The target is a volume per atom of 29.66 Å³, with a tolerance of 0.70 Å³. There are 11 crystals of three elements to choose from. We calculate them one at a time, with SevenNet-l3i5 in SevenNet.

Each candidate has a known mean atomic mass. The following table lists them.

```
candidate	structure	mean atomic mass (u)
Sn2PbS3	P-3m1	90.13
Mo2SiC	P-6m2	58.00
Pb5Te2S3	R-3m	138.74
MoSi2C3	Imm2	31.36
GaIn3N4	P-43m	58.78
Mg2TiO4	I-42d	22.92
FeNi2Si	Heusler	50.33
CoNiSi2	Pmm2	43.45
MgZn4S5	R3m	44.61
Ca4CI4	I4/mmm	75.55
W3SnC	Pm-3m	136.45
```

Earlier results for crystals of three elements show a trend. Those with a higher mean atomic mass mostly have a larger volume per atom. We use this to guide our choice.

Our first choice is CoNiSi2. For it we obtain 11.35 Å³.

This falls short of the target. Next we look for a higher mean atomic mass. We take Pb5Te2S3, whose mean atomic mass is 138.74 u. It yields 30.23 Å³.

This crystal fits. The search is over.